## Finding the pressure that gives Fe7NiPt8 (Cmmm) a chosen mean nearest-neighbour distance

We want to find the pressure at which the mean nearest-neighbour distance of Fe7NiPt8 (Cmmm) reaches 2.624 Å, within 0.002 Å. To answer this, we run PET-OMat-S calculations in UPET. For this question, results are available only for 0, 4, 8 and 16 GPa.

Our starting point is 8 GPa. There the result is 2.605 Å. We know that pressure usually brings the atoms closer together. With the current value too low, this points to 4 GPa as the next setting, and the run there gives 2.615 Å. Fitting a straight line to the last two points, we expect the target at roughly 0.4 GPa. The closest available choice, 0 GPa, yields 2.623 Å. Since this falls within the tolerance, the search ends after three runs.